## Target maximum gap near the Fermi level: candidates from point defects in crystals that contain silicon

We are looking for a crystal with a maximum gap near the Fermi level of 2.586 eV, give or take 0.100 eV, among 13 point defects in crystals that contain silicon. Each candidate is calculated in turn with r2SCAN, using the unnamed code.

The distance to the site's neighbours of each candidate is known from earlier calculations:

```json
[
  {"candidate": "HfSiO4", "crystal structure": "I4_1/amd", "defect": "W-doped, cell of 48 atoms", "mean distance to neighbours (Å)": 1.8688},
  {"candidate": "SiGe9", "crystal structure": "I-4m2", "defect": "Al-doped, cell of 50 atoms", "mean distance to neighbours (Å)": 2.4638},
  {"candidate": "SiGe", "crystal structure": "P1", "defect": "P-doped, cell of 48 atoms", "mean distance to neighbours (Å)": 2.3606},
  {"candidate": "Si3GeO8", "crystal structure": "C2/m", "defect": "12.5% F", "mean distance to neighbours (Å)": 1.9583},
  {"candidate": "CdSiAs2", "crystal structure": "I-42d", "defect": "Au-doped, cell of 40 atoms", "mean distance to neighbours (Å)": 2.5535},
  {"candidate": "In2Si2O7", "crystal structure": "C2/m", "defect": "Bi-doped, cell of 33 atoms", "mean distance to neighbours (Å)": 2.3690},
  {"candidate": "ZnSiN2", "crystal structure": "I-42d", "defect": "Li-doped, cell of 32 atoms", "mean distance to neighbours (Å)": 2.0726},
  {"candidate": "Si13Sn", "crystal structure": "R3", "defect": "Co-doped, cell of 28 atoms", "mean distance to neighbours (Å)": 2.2816},
  {"candidate": "Si2GeN4", "crystal structure": "Imma", "defect": "S-doped, cell of 28 atoms", "mean distance to neighbours (Å)": 2.2129},
  {"candidate": "Si5Ge6Sn", "crystal structure": "C2", "defect": "Sb-doped, cell of 48 atoms", "mean distance to neighbours (Å)": 2.6457},
  {"candidate": "Mg2SiO4", "crystal structure": "P-3m1", "defect": "Sb-doped, cell of 42 atoms", "mean distance to neighbours (Å)": 1.9905},
  {"candidate": "ZrSiC2", "crystal structure": "R3m", "defect": "Ga-doped, cell of 28 atoms", "mean distance to neighbours (Å)": 2.1517},
  {"candidate": "Si", "crystal structure": "I4_1/amd", "defect": "Ga-doped, +1% biaxial strain in the (001) plane, cell of 54 atoms", "mean distance to neighbours (Å)": 2.3865}
]
```

As a guide: in earlier results for point defects in crystals that contain silicon, a larger distance to the site's neighbours usually came with a smaller maximum gap near the Fermi level. First up is Au-doped CdSiAs2, which gives 0.709 eV. The value falls short, so we pick Ga-doped ZrSiC2, with a smaller distance to the site's neighbours of 2.1517 Å. Result: 1.417 eV. As the result is below the target, the next candidate should have a smaller distance to the site's neighbours. Si3GeO8 with 12.5% F, at 1.9583 Å, comes out at 2.644 eV. This crystal is the one sought, and the search ends.